**Pressure needed for a chosen lattice parameter a in InAg2 (P6_3/mmc)**

At what pressure does the lattice parameter a of InAg2 (P6_3/mmc) reach 4.7456 Å, within 0.0080 Å? Calculations with PBE in VASP 6.6.1 were used to find out. Bear in mind that we can only look at 0, 2.5, 5 and 10 GPa, since those are the settings for which runs can be done here.

The search begins at 10 GPa, which gives 4.6781 Å. The value so far is too low. Since pressure usually shortens the lattice parameters, the next setting to try is 2.5 GPa, which gives 4.7871 Å. From the last two runs, a linear estimate places the target at about 5.4 GPa. At 5 GPa, the closest available setting, the result is 4.7457 Å. This is within the tolerance of the target, so the search stops here after three runs.